# Lattice parameter b of GaAlN2 (Pmn2_1) as a function of pressure

A target lattice parameter b of 5.3947 Å, with a tolerance of 0.0030 Å, is set for GaAlN2 (Pmn2_1). The required pressure is located by calculations with PBEsol in VASP. Runs are possible only at the following settings: 0, 2, 4 and 6 GPa.

A first run is made at 0 GPa and gives 5.4470 Å. The value obtained so far is too high. Since pressure usually shortens the lattice parameters, 2 GPa was run next, and 5.4291 Å was obtained. A straight-line estimate through the last two points gives about 5.8 GPa. The nearest available setting is 6 GPa, and it yields 5.3954 Å. The target of 5.3947 Å is thereby met within the tolerance. No further runs are needed.